For YScGa2N4 (Cm), the pressure required for a density of 5.90 g/cm³ within 0.02 g/cm³ is located by successive PBE runs in the unnamed plane-wave code. Calculations are available only at the following settings: 0, 3, 6 and 9 GPa.

At 0 GPa, the initial calculation yields 5.77 g/cm³. The result so far is too low. Given that pressure raises the density, 6 GPa is chosen next and yields 6.00 g/cm³. Taking the last two results as linear gives about 3.4 GPa for the target. The nearest available setting is 3 GPa, with 5.89 g/cm³. With this result inside the tolerance, the search concludes after three runs.